Which of 15 crystals of space group Pmm2 has a mean nearest-neighbour distance of 2.597 Å, within 0.040 Å? We calculate the mean nearest-neighbour distance candidate by candidate with PBEsol in VASP 6.6.1. The mean atomic mass is already known for every candidate. The table lists it:

```
candidate	mean atomic mass (u)
La4Mn3NiSi4	74
Fe4Co3Ni	57
LiZr2Hf	92
Ti2W2Si3Ge	78
RbTiSeO	57
Si5Ge6Sn	58
CoNi3Si2Ge2	55
Al2In2SbAs3	79
TaWMo2P4	85
ZrSiSnC	63
Mg5Cd3	57
Zn2Cd2GeSnO8	48
MgInP2C2	38
GaInAsN	68
Ta3SbSe10	104
```

The choice follows a trend seen in earlier results for crystals of space group Pmm2. Those with a higher mean atomic mass mostly also have a larger mean nearest-neighbour distance.

1. We begin with MgInP2C2 and find 1.956 Å.
2. Too low. Next comes La4Mn3NiSi4, with a higher mean atomic mass of 74 u. We obtain 2.574 Å.

This crystal matches the target of 2.597 Å, and the search stops after two runs.